### Search over strain along [110] under uniaxial stress for a given mean nearest-neighbour distance of LaNi2P2 (I4/mmm)

This section determines, by PBE calculations in VASP, the strain along [110] under uniaxial stress that brings the mean nearest-neighbour distance of LaNi2P2 (I4/mmm) to 2.4621 Å with a tolerance of 0.0010 Å. The set of permitted settings is limited to -2, -1, 0, +1 and +2 %, and any run must use one of these.

The search begins at 0 %, where the value is 2.4696 Å. The value so far is too high. Since stretching a crystal usually moves its atoms apart, the next setting lies on the side this indicates, and −1 % gives 2.4616 Å. This is within tolerance of the target, so the search ends here. By interpolation between the calculated points, the value would equal 2.4621 Å at roughly −0.94 %.